The task is to identify which of 8 crystals of space group P6/mmm has a density of states near the Fermi level of 0.56 states/eV per atom within 0.02 states/eV per atom. Candidates are calculated one after another with TM, using VASP 6.6.1. The table below summarizes the mean atomic mass of each candidate, which does not need to be calculated.

| candidate | mean atomic mass (u) |
|---|---|
| Nb4Al3 | 64.7 |
| ScGa2 | 61.5 |
| Ti4Al3 | 38.9 |
| Ta4Al3 | 115.0 |
| ScB2 | 22.2 |
| HfBe2 | 65.5 |
| ScAl2 | 33.0 |
| Al3Mo4 | 66.4 |

Among crystals of space group P6/mmm, earlier results indicate that the density of states near the Fermi level is mostly higher where the mean atomic mass is higher. This trend was used in selecting candidates.

Starting with ScB2, a value of 0.30 states/eV per atom is obtained.

With the result below the target, Nb4Al3 is selected next for its higher mean atomic mass of 64.7 u. This yields 0.94 states/eV per atom.

From a linear estimate, a mean atomic mass of about 39.5 u is expected to give the target. The calculation is therefore performed for Ti4Al3 (38.9 u), the closest remaining candidate, giving 0.56 states/eV per atom.

This crystal is thus the one sought, and no further candidates were calculated. In total, three runs were made.